# Search over biaxial strain in the (0001) plane for a target minimum direct gap of Bi2Te3 (R-3m)

At which biaxial strain in the (0001) plane does Bi2Te3 (R-3m) reach a minimum direct gap of 0.48 eV, within 0.01 eV? This is determined by calculations with r2SCAN+rVV10 in VASP. Structure relaxation was carried out with PBE+D3(BJ) prior to the calculations reported here. No runs are provided outside the set -2.25, -1.5, -0.75 and 0 %.

Run 1: 0 %, result 0.43 eV. Result of the first run, at an extreme setting: too low. Settings on one side are therefore excluded, and -0.75 % is run next. It gives 0.48 eV. This is within the tolerance, and the search ends.